To establish the share of S replaced by Se that gives SnS2 (I-42d) a lattice parameter b of 8.4058 Å, within 0.0100 Å, a series of PET-MAD-S 1.6 calculations is run in UPET 0.3.1. Calculations are available only at 0, 25, 62.5, 87.5 and 100 %.

The first run, at 25 %, gives 8.2155 Å.

The value is too low, and one run alone does not indicate the direction of change. A second run at 62.5 % is therefore made, giving 8.3071 Å.

The target has not yet been reached, although the last step went the right way. The next calculation is carried out beyond the previous setting, at 87.5 %, giving 8.3730 Å.

A linear estimate from the last two runs places the target at about 100 %. The run is made at 100 %, the nearest available setting, and gives 8.4078 Å.

This satisfies the tolerance. The search therefore ends, having required four runs in total.

The runs described above are listed below in the order in which they were carried out.

\begin{tabular}{lr}
\hline
share replaced (\%) & b (Å) \\
\hline
25 & 8.2155 \\
62.5 & 8.3071 \\
87.5 & 8.3730 \\
100 & 8.4078 \\
\hline
\end{tabular}